# Finding the share of Hf replaced by Zr that gives HfO2 (P4_2/nmc) a chosen density

The aim is to find the share of Hf replaced by Zr at which HfO2 (P4_2/nmc) has a density of 10.596 g/cm³, within 0.200 g/cm³. Each run is an M06-SX calculation in VASP. A run can be set up at 0, 25, 50, 75 and 100 %, but not at any other setting.

The first setting is 75 %, and it gives 7.129 g/cm³.

This is below the target, and one run cannot tell which way to move. A second run at 100 % gives 6.010 g/cm³.

The direction was wrong. Going to the other side, at 25 %, the calculation gives 9.427 g/cm³.

The change was in the right direction but too small. Continuing to 0 % gives 10.607 g/cm³.

That meets the target within the tolerance, so the search finishes with four runs.